Question: which of 15 crystals of four elements has a minimum optical phonon frequency of 58 cm⁻¹, within 5 cm⁻¹? Method: LDA in SIESTA, one candidate per run.

For each candidate, the bulk modulus is known from earlier calculations. The values follow.

```
candidate    structure  bulk modulus (GPa)
CuTeCN          P6_3mc                47.1
LiAgPtSn         F-43m               126.1
In3CuP2Te2       P-4m2                63.5
InBPN              R3m               139.4
AlGaPN            Pmm2               123.2
BaNiAgP2         I-4m2                69.0
ZrMoCN             R3m               310.1
AlBAsN             R3m               156.4
AlGaBiP           Pmm2                60.6
ZnCd2Hg2Te5       Imm2                50.2
Al4TeSe2S          R3m                33.2
LiAl2AgSe4         I-4                52.8
Sr2ZrSnO6         C2/m               169.5
Hf4CoIr3Sb4      P-43m               184.7
HfSnSe3S          P3m1                46.5
```

The choice is guided by earlier results for crystals of four elements. In these, a higher bulk modulus mostly comes with a higher minimum optical phonon frequency.

The search starts with Al4TeSe2S. The result is 22 cm⁻¹. The result is below the target. The next candidate should have a higher bulk modulus. BaNiAgP2, at 69.0 GPa, gives 74 cm⁻¹. A linear estimate from the last two results gives a bulk modulus of about 58.0 GPa. The closest remaining candidate is AlGaBiP, at 60.6 GPa. The result is 56 cm⁻¹. That is close enough to 58 cm⁻¹. This crystal is the one looked for.